**Screening crystals that contain arsenic for a chosen effective hole mass**

I go through 12 crystals that contain arsenic one by one, calculating the effective hole mass with PBEsol in GPAW 26.7.0, until one is within 0.01 mₑ of 0.22 mₑ. The geometries come from an earlier relaxation with PBE.

Earlier calculations give the following minimum direct gap for the candidates:

```
candidate	minimum direct gap (eV)
Al3SbAsP (P3m1)	0.52
Ga7InAs3P5 (Cm)	0.75
Al3Ga2Sb2As3 (Cm)	0.41
AlGa2SbAs2 (Cm)	0.32
Al7Sb3As3P (P1)	1.48
AlGa5As6 (C222)	0.40
Ga6AsP5 (C2)	1.31
Al2AsP (R3m)	2.03
Ga2AsP (R3m)	0.72
Al3As2P (P3m1)	1.89
Al4SbAs2P (P3m1)	0.39
AlIn2As2P (Cm)	0.40
```

Earlier results for crystals that contain arsenic show that those with a larger minimum direct gap mostly have a larger effective hole mass. I use this to choose the next candidate.

The first crystal I calculate is AlGa5As6, with an effective hole mass of 0.07 mₑ. Too low, so next a crystal with a larger minimum direct gap: Al7Sb3As3P, at 1.48 eV. It gives 0.22 mₑ. It matches 0.22 mₑ within the tolerance, so this is the crystal I wanted.